# Choosing the biaxial strain in the (001) plane for a set volume per atom in AlBAs2 (P-4m2)

This search looks for the biaxial strain in the (001) plane that gives AlBAs2 (P-4m2) a volume per atom of 18.26 Å³ ± 0.03 Å³. The runs are made with PET-OMAD-S in UPET 0.3.1. Results can be obtained at -1, 0, +1 and +2 % only.

The first run, at -1 %, gives 17.82 Å³. So far the value is too low. It is known that stretching a crystal usually gives it more volume. This points to 0 % as the next setting. The result is 18.04 Å³. A linear estimate from the last two runs puts the target at about +1.0 %. The closest setting on offer is +1 %. It gives 18.27 Å³. This is within the tolerance. The search ends.

The table lists each run described above, in order.

| strain (%) | volume per atom (Å³) |
|---|---|
| -1 | 17.82 |
| 0 | 18.04 |
| 1 | 18.27 |